# Selecting among crystals that contain indium by Debye temperature

Which of 13 crystals that contain indium has a Debye temperature of 175.7 K, within 10.0 K? To answer this, the Debye temperature is calculated for one candidate at a time with PET-OMAD-S in UPET.

Values of the mean nearest-neighbour distance for all candidates, obtained in earlier calculations, are collected in the table below.

```
candidate     structure  mean nearest-neighbour distance (Å)
InPd2Bi          Pmn2_1                                 2.76
Al3InSb4          P-4m2                                 2.69
AlGaInN3           P3m1                                 1.95
AlGaIn2Sb4         P3m1                                 2.70
BaIn2            P4/nmm                                 3.23
In2CS              P3m1                                 2.28
GaIn4Sb5          I-4m2                                 2.78
Al2InBSb2As2       Amm2                                 2.39
In6Sb5P           P-3m1                                 2.94
Al2GaInSb4        P-42m                                 2.68
Al2InCu3O6         C2/m                                 1.88
Ga2In3As4P         Imm2                                 2.53
CuInS2            P-4m2                                 2.33
```

Among crystals that contain indium, a larger mean nearest-neighbour distance has mostly gone with a lower Debye temperature in earlier results, and the choice of candidates is guided by this. Beginning with AlGaInN3, the result is 534.5 K. Too high, so the search moves to a larger mean nearest-neighbour distance. BaIn2, at 3.23 Å, yields 147.6 K. Since the result falls short of the target, In6Sb5P is chosen next for its smaller mean nearest-neighbour distance of 2.94 Å. Its value is 175.0 K. Being within the tolerance, this crystal satisfies the search, and no further candidates are examined.